The study seeks the pressure at which Se (R-3m) has a lattice parameter c of 14.5313 Å, within 0.0600 Å. We run r2SCAN+D3(BJ) in VASP 6.6.1 to find it. Runs are available at 0, 2, 4 and 8 GPa and at no other setting.

Our first run uses 0 GPa and returns 15.6111 Å. It is known that pressure usually shortens the lattice parameters. As the present result is too high, the search continues with 4 GPa and finds 14.7956 Å. Since the last step goes the right way but stops short, we move on to 8 GPa and get 14.4969 Å. This falls inside the tolerance, and no further run is needed. Between the runs, the value would reach exactly 14.5313 Å at about 7.54 GPa.